# Which strain along [001] under uniaxial stress brings GeS (Pnma) to the set minimum direct gap

Target: a minimum direct gap of 1.138 eV for GeS (Pnma), within 0.005 eV, to be reached by adjusting the strain along [001] under uniaxial stress. Runs use rev-vdW-DF2 in VASP. Possible settings: -2, -1, 0, +1 and +2 % only.

At 0 % the result is 1.172 eV.

The result lies above the target, so a second run at +2 % is needed to find the direction. It gives 1.231 eV.

The last two runs give a linear estimate of about -1.2 %. Nearest available: -1 %, with 1.154 eV.

Following a straight line through the last two runs, about -1.6 % should hit the target. At -2 %, the nearest setting available, the result is 1.138 eV.

Done. At -2 % the result is 1.138 eV, within range of 1.138 eV, after four runs.